Calculations with HSE06 in the unnamed code serve to find the share of As replaced by Sb at which the mean nearest-neighbour distance of AlAs (rock salt) equals 2.85 Å within 0.01 Å. Calculations are available only at 0, 25, 50, 75 and 100 %.

A first calculation at 25 % gives 2.69 Å. With the value too low and only one run so far, a second run at 50 % is needed. It yields 2.75 Å.

A linear estimate from the last two runs puts the target near 92 %. The closest setting available is 100 %, which gives 2.85 Å. The result meets the target of 2.85 Å within the tolerance, so the search stops here.